This page tracks a search among 8 crystals of space group Fmm2. The goal is a volume per atom of 10.5 Å³, give or take 0.5 Å³. Candidates are calculated one by one with r2SCAN+rVV10 in VASP. The table below gives the known mean atomic mass of each candidate.

<table>
<tr><th>candidate</th><th>mean atomic mass (u)</th></tr>
<tr><td>InB2N3</td><td>29.7</td></tr>
<tr><td>GaB2N3</td><td>22.2</td></tr>
<tr><td>ScB2N3</td><td>18.1</td></tr>
<tr><td>BAs</td><td>42.9</td></tr>
<tr><td>InB2P3</td><td>38.2</td></tr>
<tr><td>InB2Sb3</td><td>83.6</td></tr>
<tr><td>NbAg3P2Cl2</td><td>68.7</td></tr>
<tr><td>InB2As3</td><td>60.2</td></tr>
</table>

Among crystals of space group Fmm2, a higher mean atomic mass mostly goes with a larger volume per atom. This comes from earlier results. It helps us pick the next candidate.

1. The search begins with InB2Sb3, which gives 25.9 Å³.
2. Too high. We move to a lower mean atomic mass and try GaB2N3 (22.2 u). The result is 10.2 Å³.

This is the crystal the search was after. It took two runs to find it.